**Finding the share of Sb replaced by P that gives Al4SbAs3 (Pmm2) a chosen lattice parameter b**

The question is which share of Sb replaced by P brings the lattice parameter b of Al4SbAs3 (Pmm2) to 8.218 Å, within 0.010 Å. Calculations with PET-MAD-S 1.6 in UPET 0.3.1 answer it. The available settings are 0, 33.3, 66.7 and 100 %. No others can be run.

Run one is at 100 %. It gives 7.966 Å. The first setting lay at the edge of the range. The resulting value was too low. The search could only continue in one direction. It continued with 33.3 %. The value there is 8.134 Å. Right direction, too small a step. The next setting is 0 %. It yields 8.221 Å. This matches the target within the tolerance. The search ends here. Exactly 8.218 Å corresponds to about 1.1 %, by interpolation between runs.